This search looks for the pressure at which the Drude plasma energy of TiN (rock salt) comes to 7.98 eV, within 0.01 eV, using PBEsol in the unnamed code. We can run calculations only at 0, 1.5, 3 and 4.5 GPa.

The first run, at 0 GPa, gives 7.91 eV. An extreme setting gives the first value, and that value is too low. The search therefore continues on the one remaining side with 1.5 GPa, which returns 7.95 eV.

A linear estimate from the last two runs puts the target near 2.6 GPa. We run at 3 GPa, the closest available setting, and obtain 7.98 eV. The result matches the target of 7.98 eV within the tolerance, and the search stops after three runs.